This section describes a search among 10 crystals of space group C2 that contain selenium for a longitudinal speed of sound of 2.65 km/s, within a tolerance of 0.06 km/s. Each candidate was calculated in turn with SevenNet-l3i5 as implemented in SevenNet 0.13.0.

From earlier calculations, the mean nearest-neighbour distance of each candidate is known. We list these values here.

```
candidate	mean nearest-neighbour distance (Å)
MgZnHg2Se4	2.60
In2CdTe2Se2	2.71
HfSn3Se2S6	2.59
Si4Se7S	2.27
AlInHgTe2Se2	2.58
Ga2NiSe2S2	2.29
Mg2Se3C2O3	1.61
In2Cu2SeS3	2.38
Sn4Se7S	2.55
Sc4Se2SO3	2.26
```

In earlier results for crystals of space group C2 that contain selenium, the mean nearest-neighbour distance and the longitudinal speed of sound mostly move in opposite directions, so that a larger mean nearest-neighbour distance goes with a lower longitudinal speed of sound. We use this to pick candidates.

For the first candidate, Sc4Se2SO3, the calculation yields a longitudinal speed of sound of 5.73 km/s. Too high a value calls for a larger mean nearest-neighbour distance. The next candidate is MgZnHg2Se4, at 2.60 Å, and it gives 3.30 km/s. From the last two results, a straight line suggests a mean nearest-neighbour distance of about 2.69 Å. The nearest candidate still available is In2CdTe2Se2, with 2.71 Å, and its result is 2.67 km/s. The search is complete: this is the crystal being looked for.